Question: at which biaxial strain in the (001) plane does the volume per atom of LiLaPbP2 (Pmmm) reach 21.78 Å³, within 0.03 Å³? Calculations with PET-OMat-S in UPET 0.3.1 are used to answer it. The available settings are restricted to -2.25, -1.5, -0.75 and 0 %.

Starting point: 0 %, with a result of 22.24 Å³.

-1.5 % is chosen next because the value so far is too high and stretching a crystal usually gives it more volume. It gives 21.78 Å³.

The result matches 21.78 Å³ within the tolerance. The search ends here.